### Finding the biaxial strain in the (10-10) plane that gives Zn4CdS5 (R3m) the wanted strain normal to the plane

Question: at which biaxial strain in the (10-10) plane does Zn4CdS5 (R3m) reach a strain normal to the plane of −1.4 %, to within 0.2 %? The answer comes from PBE calculations run in SIESTA 5.4.2. The available runs cover -2.4, -1.2, +1.2 and +2.4 %, and nothing in between or beyond.

The first run, at +2.4 %, gives −2.5 %. The value so far is too low. Since a crystal that is stretched in a plane usually gets thinner across it, the next setting to try is −1.2 %, which gives 1.1 %.

From the last two runs, a linear estimate gives roughly +1.3 %. The next run is at +1.2 %, the nearest available, and gives −1.4 %. This is close enough to the target of −1.4 %, and the search ends after three runs.